**Setting the mean nearest-neighbour distance of SiC (R3m) by strain along [1-100] under uniaxial stress**

For SiC (R3m), we look for the strain along [1-100] under uniaxial stress that brings the mean nearest-neighbour distance to 1.8875 Å, to within 0.0010 Å, using PBE calculations in VASP. Runs can be done only at -1.5, -0.75, 0, +0.75 and +1.5 %, and at no other settings.

Run one is at −1.5 % and comes out at 1.8799 Å. So far the result is too low, and stretching a crystal usually moves its atoms apart. That points to −0.75 %, and the run there gives 1.8873 Å. This result is within tolerance, and the search is done.